The question here is at which biaxial strain in the (100) plane the strain normal to the plane of ZrHf2TiO8 (I-4) reaches 1.594 %, to within 0.200 %. We answer it with r2SCAN+D3(BJ) calculations in the unnamed code. Any answer must be taken from the settings that can actually be run, which are -2.4, -1.2, +1.2 and +2.4 %.

Starting at +2.4 %, the result is -1.671 %. The current value is too low. It is known that a crystal that is stretched in a plane usually gets thinner across it, so -1.2 % is the sensible next step. The run at -1.2 % gives 0.849 %. Drawing a straight line through the last two results puts the target at roughly -2.3 %. We therefore run at -2.4 %, the closest setting available, and get 1.607 %. The result lies within the tolerance, which ends the search after three runs.